Among 12 crystals of space group Pmc2_1, one with a density of 8.62 g/cm³, within 0.30 g/cm³, is sought. The density is calculated for one candidate at a time at the PBEsol level with VASP. The following table gives the mean atomic mass of each candidate, which is known in advance.

```
candidate   mean atomic mass (u)
YTaSi2                        82
CoAgGe2                       78
ZrAsP                         66
FePtB2                        68
AlGaSbN                       58
TaIr2MoSi2                   120
Ru2SiP                        65
CoNiSi2                       43
CrFeAs2                       64
AlGaPN                        35
AlGaAsN                       46
ZrRuSi2                       62
```

Candidates are selected on the basis that, for crystals of space group Pmc2_1, earlier results mostly link a higher mean atomic mass with a higher density. The first candidate, CoNiSi2, yields a density of 6.23 g/cm³. Since this result is too low, a crystal with a higher mean atomic mass is selected next: ZrRuSi2, with 62 u, which gives 6.63 g/cm³. As the result is too low, CoAgGe2 is calculated next, its mean atomic mass of 78 u being higher. It yields 8.56 g/cm³. The target of 8.62 g/cm³ is thus met by this crystal, and no further candidates were examined.